Adjusting the biaxial strain in the (001) plane to obtain the required volume per atom in CuO2 (Fd-3m)

This section determines, by CHGNet 0.3.0 calculations in the chgnet package, the biaxial strain in the (001) plane that brings the volume per atom of CuO2 (Fd-3m) to 11.90 Å³ with a tolerance of 0.01 Å³. The set of permitted settings is limited to 0, +0.75, +1.5 and +2.25 %, and any run must use one of these.

Starting at 0 % yields 11.81 Å³. The value so far is too low. Since stretching a crystal usually gives it more volume, the next setting lies on the side this indicates, and +1.5 % gives 11.98 Å³. The last two points, joined by a straight line, meet the target at around +0.79 %. Taking the nearest available setting, +0.75 %, the result is 11.90 Å³. The target is reached to within tolerance, and the search ends.